Finding the pressure at which ZrTiNb4N6 (C2) reaches a target mean nearest-neighbour distance

The question is which pressure gives ZrTiNb4N6 (C2) a mean nearest-neighbour distance of 2.155 Å, with a tolerance of 0.001 Å. PET-OMat-S calculations in UPET settle it. Runs are restricted to 0, 3, 6 and 9 GPa, and the search is confined to these settings.

The search begins at 3 GPa, with a result of 2.163 Å.

It is known that pressure usually brings the atoms closer together. Because the current value is too high, the next run used 9 GPa and obtained 2.147 Å.

The last two runs, joined by a straight line, point to about 6.0 GPa. At 6 GPa, the nearest available setting, the result is 2.155 Å.

That meets the target: at 6 GPa, the result is 2.155 Å, after three runs.